**Finding the strain along [010] under uniaxial stress for a set density in Y2TaNbO8 (P2)**

The task is to find the strain along [010] under uniaxial stress that brings the density of Y2TaNbO8 (P2) to 6.265 g/cm³, within 0.010 g/cm³. Each run uses SevenNet-0 in SevenNet 0.13.0. Runs are possible at -3, -1.5, 0, +1.5 and +3 % only.

The initial setting is 0 %, and the result is 6.321 g/cm³. So far the result is too high, and stretching a crystal usually lowers its density. The next run therefore uses +3 % and yields 6.205 g/cm³.

A straight line through the last two runs reaches the target at about +1.4 %. The nearest available setting is +1.5 %, and it gives 6.265 g/cm³. This meets the target of 6.265 g/cm³ within the tolerance, so no further run follows.